**Pressure needed for a target mean nearest-neighbour distance of HfMoO5 (I4mm)**

The question is at which pressure the mean nearest-neighbour distance of HfMoO5 (I4mm) comes to 1.846 Å, within 0.002 Å. The runs use PET-OMat-S in UPET 0.3.1. The available settings are 0, 2.5, 5 and 7.5 GPa. No other setting can be run.

First run at 0 GPa. Result: 1.869 Å.

The value is too high. We know that pressure usually brings the atoms closer together. So we move to 5 GPa. The result is 1.847 Å. This is close enough. The search stops.